### Which of the crystals of space group P-4m2 has the mean nearest-neighbour distance we want

Among 11 crystals of space group P-4m2, is there one whose mean nearest-neighbour distance comes to 2.701 Å, within 0.020 Å? The mean nearest-neighbour distance of each candidate is worked out in turn, using MS2 in VASP.

The candidates and their known values of mean atomic mass are these:

```
candidate  mean atomic mass (u)
Cd2SeS                     84.0
Mg2SeS                     39.9
InAlSb2                    96.3
ZnCdTe2                   108.2
CdHgS2                     94.3
In2SbP                     95.6
Si3Sn                      50.7
ScAlN2                     25.0
InBP2                      46.9
GaAlAs2                    61.6
CdPbS2                     95.9
```

Previous results for crystals of space group P-4m2 suggest a useful rule: where the mean atomic mass is higher, the mean nearest-neighbour distance is mostly larger too. The search makes use of this.

First up is CdHgS2: its mean nearest-neighbour distance comes out at 2.551 Å.

Too low, so we turn to a higher mean atomic mass, choosing ZnCdTe2 (108.2 u), which gives 2.691 Å.

This crystal is the one the search set out to find.